Our aim was to find a candidate among 10 crystals of three elements with a formation energy within 0.03 eV/atom of -3.30 eV/atom. The calculations were done one crystal at a time in the unnamed code with r2SCAN. The table below lists the mean nearest-neighbour distance of each candidate, taken from earlier calculations.

\begin{tabular}{lr}
\hline
candidate & mean nearest-neighbour distance (Å) \\
\hline
LiCuS (P6\_3/mmc) & 2.42 \\
CdPbP2 (I-42d) & 2.59 \\
Na4LiH5 (I4/mmm) & 2.24 \\
CuBiO2 (R-3m) & 1.95 \\
ZrSiO4 (P4/nbm) & 1.75 \\
TaWS8 (P422) & 2.27 \\
TiNi4Si3 (R3) & 2.36 \\
Zn6Te5Se (C2/m) & 2.74 \\
TaSi7C8 (R3m) & 1.90 \\
CrWSi4 (C2/m) & 2.52 \\
\hline
\end{tabular}

For crystals of three elements, a larger mean nearest-neighbour distance usually goes along with a higher formation energy, based on earlier results. This helped us choose the next candidate.

First we calculated TiNi4Si3: -0.43 eV/atom. The result is too high. ZrSiO4, with a mean nearest-neighbour distance of 1.75 Å, is a candidate with a smaller mean nearest-neighbour distance, and it gives -3.29 eV/atom. This matches -3.30 eV/atom within the tolerance, so the search is over.